**Net spin moment per atom across crystals of space group P4/nmm: locating a match**

Task: among 9 crystals of space group P4/nmm, find one with a net spin moment per atom of 0.6 μB, within 0.1 μB. The net spin moment per atom is calculated one candidate at a time with LDA in CP2K 2026.2.

Below, the mean nearest-neighbour distance of each candidate, taken from earlier calculations.

| candidate | mean nearest-neighbour distance (Å) |
|---|---|
| NaMnAs | 2.639 |
| CaMnSn | 2.862 |
| CoS | 2.141 |
| FeTe | 2.543 |
| CaMnZn | 2.670 |
| CaMnPb | 2.914 |
| RbMnBi | 3.084 |
| RbMnP | 2.595 |
| RbMnSb | 2.996 |

The choice rests on earlier results for crystals of space group P4/nmm. There, the net spin moment per atom is mostly larger where the mean nearest-neighbour distance is larger.

RbMnSb comes first, with a net spin moment per atom of 1.5 μB.

Too high. A crystal with a smaller mean nearest-neighbour distance comes next: RbMnP, at 2.595 Å. It gives 0.6 μB.

Done in two runs: this crystal is the one that was looked for.